We sought the share of W replaced by Mo at which the effective electron mass of W2Se3S (single layer) reached 0.52 mₑ to within 0.01 mₑ, using BLYP calculations in VASP. The available runs covered 0, 25, 50, 75 and 100 % and no other settings.

The first run, at 0 %, gave 0.35 mₑ. With the first run at one end of the range and its value too low, the remaining settings all lay on one side. We ran 25 % next and obtained 0.39 mₑ. The last step went the right way but not far enough, so the next run was at 50 %. It gave 0.43 mₑ. The previous step fell short, so 75 %, further along, came next. It gave 0.48 mₑ. A linear estimate from the last two runs put the target near 95 %, so we ran at 100 %, the closest setting available. It gave 0.52 mₑ. That result lay close enough to the target of 0.52 mₑ, so no further runs were made.

The table below lists all runs described above, in the order in which they were made.

| share replaced (%) | electron mass (mₑ) |
|---|---|
| 0 | 0.35 |
| 25 | 0.39 |
| 50 | 0.43 |
| 75 | 0.48 |
| 100 | 0.52 |